### The biaxial strain in the (11-20) plane required for a target minimum direct gap in AlGaIn2O6 (R3)

The aim was to find the biaxial strain in the (11-20) plane for which the minimum direct gap of AlGaIn2O6 (R3) equals 2.09 eV within 0.03 eV. All runs used PBEsol in Quantum ESPRESSO. Calculations are available only at the following settings: 0, +1, +2 and +3 %.

An initial calculation at +1 % yields 2.16 eV.

This lies above the target. A second run at +2 %, needed to determine the direction of change, yields 2.03 eV. The search ends without a setting that meets the tolerance. The target of 2.09 eV falls between the results obtained at +1 % and +2 %, which are adjacent among the available settings. The nearest value, 2.03 eV, belongs to +2 %. A straight line between the two results would reach the target at about +1.5 %.